To find a crystal among 11 crystals of the Cu3Au type whose transverse speed of sound equals 2.71 km/s within 0.05 km/s, we calculated the transverse speed of sound candidate by candidate using PET-OMat-S in UPET 0.3.1.

The table below gives the known mean atomic mass for every candidate.

| candidate | mean atomic mass (u) |
|---|---|
| NbRh3 | 100.4 |
| MgPd3 | 85.9 |
| La3Sn | 133.9 |
| AlPt3 | 153.1 |
| Pt3Sn | 176.0 |
| Fe3Ni | 56.6 |
| YSn3 | 111.3 |
| Mg3In | 46.9 |
| AgRh3 | 104.2 |
| CuAu3 | 163.6 |
| CuRu3 | 91.7 |

Among crystals of the Cu3Au type, earlier results indicate that a higher mean atomic mass is mostly accompanied by a lower transverse speed of sound. This relation was used to select the next candidate. The first candidate, AlPt3, gives a transverse speed of sound of 2.15 km/s. This is below the target, so we turned to a crystal with a lower mean atomic mass, namely YSn3 (111.3 u), which gives 1.49 km/s. Unexpectedly in light of the rule of thumb, YSn3 brings the value further from the target, implying that more than the mean atomic mass is involved. We then continued the search. As the value lies below the target, the search continued with Fe3Ni, which has a lower mean atomic mass of 56.6 u and gives 2.74 km/s. With agreement within the tolerance, this crystal is the one sought, found after three runs.